**Selecting from crystals of four elements by effective electron mass**

The task is to find, among 10 crystals of four elements, a crystal whose effective electron mass is 0.56 mₑ, to within 0.02 mₑ. Each candidate is calculated in turn with MS2 in GPAW 26.7.0. Before these calculations, the structures had been relaxed with another method, PBEsol.

The following table shows the minimum direct gap of the candidates, as found in earlier calculations.

```
candidate,structure,minimum direct gap (eV)
YScAlN3,P3m1,1.79
ScAlGaN3,P3m1,2.42
Lu2AlGaO6,R3,4.44
ScAlGa2O6,R3,4.49
Cs2SnI3Br3,Fmm2,0.74
ZnCd2Te2Se,P3m1,0.43
KLi2CuO2,I4mm,3.58
AlGaIn2S6,R3,1.62
Al3SbAsP,P3m1,1.27
AlInAsP,Pmm2,1.54
```

Since earlier results for crystals of four elements show that a larger minimum direct gap mostly goes with a larger effective electron mass, we can use the minimum direct gap to guide the choice.

First we calculate AlInAsP and obtain 0.30 mₑ. Below the target: a larger minimum direct gap is needed, and ScAlGaN3, at 2.42 eV, gives 0.48 mₑ. That is too low, so the next candidate should have a larger minimum direct gap: KLi2CuO2, at 3.58 eV. It gives 0.97 mₑ. After three runs, it is worth taking stock. The rule behind the search, together with the values computed so far, places the wanted minimum direct gap between 2.42 eV and 3.58 eV. None of the candidates left to try has a value in that interval, so the search stops at this point. Of the crystals computed, ScAlGaN3 came closest, at 0.48 mₑ.